KLaSn2O6 (P4/mmm): determination of the strain along [100] under uniaxial stress that yields a target uniaxial stress

The strain along [100] under uniaxial stress at which the uniaxial stress of KLaSn2O6 (P4/mmm) equals 4.3 GPa within 0.5 GPa is sought. Calculations are carried out with PBEsol in VASP. Only the settings -2.4, -1.2, +1.2 and +2.4 % are available for runs.

The search is started at +1.2 %, where 2.9 GPa is found. Because more stretching needs more tensile stress and the current value is too low, +2.4 % is chosen for the next run. It yields 5.5 GPa. The search is closed without a setting that meets the tolerance. For +1.2 % and +2.4 %, neighbouring settings, the results enclose the target of 4.3 GPa, but both miss it by more than allowed. +2.4 % gives the closer result, 5.5 GPa. From a linear fit through the two results, about +1.8 % is estimated for the target.